Task: find which of 13 crystals that contain cadmium has an effective electron mass of 0.083 mₑ, within 0.020 mₑ. The effective electron mass is calculated for one candidate at a time with PBEsol+D3(BJ) in SIESTA.

Earlier calculations give the following values of band gap for the candidates.

```
candidate,structure,band gap (eV)
CdPbTe2,P3m1,0.64
Cd2BrCl3,P-6m2,0.84
Mg6Cd2SeS7,Cm,2.44
BaCdC2O6,R-3m,2.66
NaCdCO3F,P-6m2,2.26
ZnCd4Se5,I-4m2,0.77
SrCdS2O8,Amm2,3.00
MgCdH4O4,C2/m,2.35
Zn2CdHgS4,P3m1,0.80
Cd4TeSeS2,Cm,0.56
KCdF3,cubic perovskite,3.05
Li2CdSnS4,I-42m,1.91
Cd3Br2Cl2F2,Fmmm,2.27
```

In earlier results for crystals that contain cadmium, band gaps and effective electron masses mostly moved in the same direction: a larger band gap, a larger effective electron mass. This trend guides the selection here.

First candidate: Mg6Cd2SeS7. Calculated effective electron mass: 0.218 mₑ.

The result is too high. Li2CdSnS4, with a smaller band gap (1.91 eV), follows and gives 0.240 mₑ.

Li2CdSnS4 deviates from the expected trend: its value moved away from the target. Band gap alone does not determine the outcome. Continuing. Since the result is above target, Cd2BrCl3 is chosen for its smaller band gap of 0.84 eV. It gives 0.225 mₑ.

The value exceeds the target. Next is Cd4TeSeS2, which has a smaller band gap (0.56 eV). Result: 0.086 mₑ.

That matches the target of 0.083 mₑ, so this crystal is the one sought. The search is complete after four runs.